Reaching a target mean nearest-neighbour distance in MgS (rock salt) by varying the thickness of a film with (001) faces

Which thickness of a film with (001) faces gives MgS (rock salt) a mean nearest-neighbour distance of 2.5642 Å, within 0.0008 Å? We find out by calculation with r2SCAN in GPAW. Runs are available only at 7.8, 10.4, 12.9 and 15.5 Å.

We begin at 7.8 Å. The result is 2.5540 Å.

The search starts at the edge of the range of settings. That first value is already too low. So every remaining candidate lies on one side. Next comes 10.4 Å. The result is 2.5583 Å.

The value moved toward the target but did not reach it. We continue to 15.5 Å, which gives 2.5702 Å.

One result at 10.4 Å and one at 15.5 Å enclose the target. The next setting, 12.9 Å, lies in between. It yields 2.5641 Å.

This falls within the tolerance. No further runs are needed.